**Picking a crystal by its lattice thermal conductivity at 300 K from crystals that contain sulfur**

Which of these 15 crystals that contain sulfur has a lattice thermal conductivity at 300 K of 6.76 W/(m K), within 0.80 W/(m K)? We calculate the lattice thermal conductivity at 300 K for one candidate at a time, using PBEsol in VASP 6.6.1.

Before we start, it helps to look at the Debye temperature of each candidate. These values come from earlier calculations:

```
candidate             elastic Debye temperature (K)
Zn3TeS2 (P3m1)                                292.8
SnS2 (I-42d)                                  153.4
Ga2Se2S (Imm2)                                246.5
Na8Se3S (Pm-3m)                               286.3
LiBePS4 (I-4)                                 374.3
LiNbS2 (P6_3/mmc)                             499.0
Zn2GaCuS4 (I-42m)                             361.9
Zn4Te3S (P-43m)                               244.7
Cd3TeSeS (Imm2)                               180.7
Zn2BeS3 (P3m1)                                420.0
Zn2BeS3 (R3m)                                 417.4
MgS (rock salt)                               575.3
MgCdSeS (P3m1)                                225.7
AlAgSeS (I2_12_12_1)                          199.8
MgZn2SeS2 (I-4m2)                             312.4
```

Earlier results tell us something useful about crystals that contain sulfur: when the Debye temperature is higher, the lattice thermal conductivity at 300 K is mostly higher as well. This guides which candidate we pick.

We begin with MgS, and the result is 18.31 W/(m K). That is too high, so next we try a crystal with a lower Debye temperature: LiBePS4, whose Debye temperature is 374.3 K. It gives 6.66 W/(m K). This crystal meets the target of 6.76 W/(m K), so no more candidates need to be checked. In total the search took two runs.